Goal: find the biaxial strain in the (001) plane that gives ScTaSiGeO8 (I-4m2) an effective electron mass of 1.92 mₑ, to within 0.02 mₑ. Each run is a PBEsol calculation in VASP. Calculations exist for 0, +0.8, +1.6 and +2.4 % and for no other settings.

The first run, at 0 %, gives 1.81 mₑ. The first run used an end setting and gave a value that was too low. Only settings on one side remain. The next is +1.6 %, which gives 2.03 mₑ. A straight line through the last two runs reaches the target near +0.80 %. The closest available setting is +0.8 %, which gives 1.92 mₑ. That is close enough to 1.92 mₑ. The search stops after three runs.